## Searching among films with (110) faces for a crystal with a chosen ionisation energy

Which of 11 films with (110) faces has an ionisation energy of 5.2 eV, to within 0.1 eV? The ionisation energy is calculated for one candidate after another with PBE in SIESTA 5.4.2. From earlier calculations, band gap is already known for each candidate:

| candidate | crystal structure | film | band gap (eV) |
|---|---|---|---|
| InN(110) | zinc blende | 7.1 Å | 0.70 |
| SiGeO4(110) | C222_1 | 10.2 Å | 3.91 |
| CaS(110) | rock salt | 10.0 Å | 1.94 |
| ZnTe(110) | zinc blende | 10.9 Å | 1.70 |
| GaCuS2(110) | I-42d | 3.8 Å | 2.40 |
| BeSiN2(110) | I-42d | 5.8 Å | 2.87 |
| LiSi2N3(110) | – | 9 Å, Li at the surface | 3.64 |
| Ga2BiSb(110) | I-42d | 4.5 Å | 0.85 |
| HfGeTe4(110) | Cmc2_1 | 11.5 Å | 0.50 |
| BN(110) | zinc blende | 12.8 Å | 2.50 |
| Cs2SnI4Br2(110) | Imm2 | 13.7 Å | 0.66 |

In earlier results for films with (110) faces, band gap and ionisation energy mostly rise together: a larger band gap goes with a higher ionisation energy. This guides the choice.

The search begins with BeSiN2(110), which gives 6.3 eV.

Since the result is above the target, ZnTe(110) is chosen next for its smaller band gap of 1.70 eV. Its result is 5.2 eV.

This crystal is the one that was looked for, and the search ends here.